Which of the 12 crystals of space group Cc that contain oxygen has a density of 5.72 g/cm³, to within 0.10 g/cm³? Calculations with r2SCAN in VASP answer this, taking one candidate at a time. The following table gives the known mean atomic mass of all candidates.

| candidate | mean atomic mass (u) |
|---|---|
| MgZn3O4 | 35.6 |
| Na4PbO3 | 43.4 |
| Na4FeO3 | 24.5 |
| Mg2TiGeO6 | 26.5 |
| TiSnO4 | 38.4 |
| Na4SnO3 | 32.3 |
| TiRuO3 | 39.4 |
| TiGeN2O | 32.9 |
| Na4GeO3 | 26.6 |
| InP3O9 | 27.1 |
| HfGeN2O | 59.0 |
| Ca2YNbO6 | 35.8 |

In earlier results for crystals of space group Cc that contain oxygen, the density mostly rises with the mean atomic mass: a higher mean atomic mass goes with a higher density. The candidates are chosen accordingly.

MgZn3O4 is calculated first. Its density is 4.98 g/cm³. The value is below the target, which calls for a higher mean atomic mass. Na4PbO3, at 43.4 u, gives 4.22 g/cm³. Deviation: the result for Na4PbO3 lies further from the target, although its mean atomic mass suggested otherwise. The mean atomic mass is not decisive by itself. The search is continued. Since the value lies below the target, HfGeN2O is chosen for its higher mean atomic mass of 59.0 u. It yields 5.76 g/cm³. This is the crystal sought. The search is complete after three runs.